Choice of biaxial strain in the (10-10) plane for a required density in Hg6Te3SeS2 (P31m)

We need the biaxial strain in the (10-10) plane that brings the density of Hg6Te3SeS2 (P31m) to 8.26 g/cm³, within 0.01 g/cm³. Runs are made with Stillinger-Weber in LAMMPS 22 Jul 2025. Runs are possible at -2.25, -1.5, -0.75 and 0 % only.

We begin at 0 % and get 8.08 g/cm³. The value so far is too low. Since stretching a crystal usually lowers its density, the next setting is −0.75 %. It gives 8.13 g/cm³. The last two points, joined by a straight line, hit the target near −2.70 %. Next run: −2.25 %. Result: 8.26 g/cm³. The target was 8.26 g/cm³. This result is within the tolerance, so the search stops.